Using UPET with PET-OMat-S, candidates among 8 tin vacancies in crystals that contain nitrogen are calculated one by one until one has a defect formation energy of 7.7 eV, within 0.1 eV. Earlier calculations give the outward shift of the neighbours of each candidate:

```
candidate,crystal structure,defect,mean outward shift of neighbours (Å)
SiGe2Sn3N8,Pm,"Sn vacancy (site 1 of 3), cell of 27 atoms",0.1
ZnSnN2,R3m,"Sn vacancy, cell of 27 atoms",0.2
Sn3N4,Fd-3m,"Sn vacancy (6-fold site), cell of 27 atoms",0.2
Si2GeSn3N8,Imm2,"Sn vacancy (6-fold site), cell of 27 atoms",0.1
Hf3Sn3N8,R-3m,"Sn vacancy (6-fold site), cell of 27 atoms",0.1
Ge3Sn3N8,P-6,"Sn vacancy, cell of 27 atoms",0.0
Mg2SiSnN4,I-4,"Sn vacancy, cell of 31 atoms",0.2
Li2SnN2,P-3m1,"Sn vacancy, cell of 29 atoms",0.2
```

For tin vacancies in crystals that contain nitrogen, earlier results link a larger outward shift of the neighbours with a lower defect formation energy in most cases. Candidates are picked with this in mind.

Beginning with the Sn vacancy in Si2GeSn3N8 gives 6.3 eV. The result is below target. Next comes the Sn vacancy in Ge3Sn3N8, whose outward shift of the neighbours is smaller at 0.0 Å, and it gives 7.7 eV. It meets the target of 7.7 eV. This is the crystal sought.